I look for the biaxial strain in the (001) plane that gives SrTiO3 (cubic perovskite) a minimum optical phonon frequency of 162 cm⁻¹, within 1 cm⁻¹. Method: rigid-ion Morse, run in LAMMPS. My choice is limited to 0, +1.5, +3 and +4.5 %.

I begin with +3 % and get 154 cm⁻¹. Too low, direction unknown. I try +1.5 % and get 162 cm⁻¹. That is within the tolerance, so I stop here.